### The biaxial strain in the (0001) plane that gives GaHgSn2O6 (R3) a chosen mean nearest-neighbour distance

The task is to find a biaxial strain in the (0001) plane for GaHgSn2O6 (R3). At that biaxial strain in the (0001) plane, the mean nearest-neighbour distance should be 2.086 Å, within 0.002 Å. Calculations with PBEsol in VASP 6.6.1 answer this. The settings at which a calculation may be performed are restricted to 0, +1, +2 and +3 %.

The first run is at 0 %. It gives 2.075 Å. So far the result was too low. It is known that stretching a crystal usually moves its atoms apart. That pointed to +2 % as the next setting. The run gave 2.095 Å. Draw a straight line through the last two results. It meets the target near +1.1 %. The closest setting is +1 %, which gives 2.085 Å. The value is close enough to the target. No further runs are needed.